At which biaxial strain in the (001) plane does the density of states near the Fermi level of TiH2 (I4/mmm) reach 0.29 states/eV per atom, within 0.01 states/eV per atom? We answer this with PBEsol calculations in VASP. Runs are possible only at -1.6, -0.8, 0, +0.8 and +1.6 %.

At +0.8 %, the first run gives 0.33 states/eV per atom. The result exceeds the target. With one point the direction is unknown, so we try 0 %, which gives 0.38 states/eV per atom. A straight line through the last two runs reaches the target at about +1.44 %. The nearest available setting is +1.6 %. It gives 0.29 states/eV per atom. That is close enough to 0.29 states/eV per atom. No further runs are needed.